Using WC in SIESTA 5.4.2, we seek the biaxial strain in the (001) plane for which the band gap of MgZnAl4O8 (F-43m) comes to 4.11 eV, allowing a tolerance of 0.01 eV. All structures had previously been relaxed with PBE, a different method from the one used for the properties. Only the settings 0, +0.75, +1.5 and +2.25 % were available for the calculations, and any answer must be drawn from them.

Starting at 0 %, the calculation returns 4.31 eV. With the first run at a limit of the range and its value too high, the search could move in one direction only. It turned next to +1.5 %, and the result was 4.17 eV. Drawing a straight line through the last two results places the target near +2.14 %. The run at +2.25 %, the nearest possible setting, gives 4.11 eV. That is close enough to the target of 4.11 eV, and the search is complete after three runs.